Which strain along [1-100] under uniaxial stress gives GaSe (P6_3/mmc) a minimum direct gap of 4.27 eV? We accept results within 0.02 eV. The calculations use the unnamed code with CAM-B3LYP. The structures used here come from an earlier relaxation with r2SCAN+D3(BJ). The available settings are -1.5, -0.75, 0, +0.75 and +1.5 %. Runs at any other setting are not possible.

We begin with +1.5 % and obtain 4.19 eV. The first run already sat at an end of the range and came out too low. So the search can only move in one direction. We try 0 % next. It gives 4.36 eV. We draw a straight line through the last two results. It meets the target near +0.79 %. We run at +0.75 %, the closest setting, and get 4.28 eV. The result lies within the tolerance of the target value. We stop.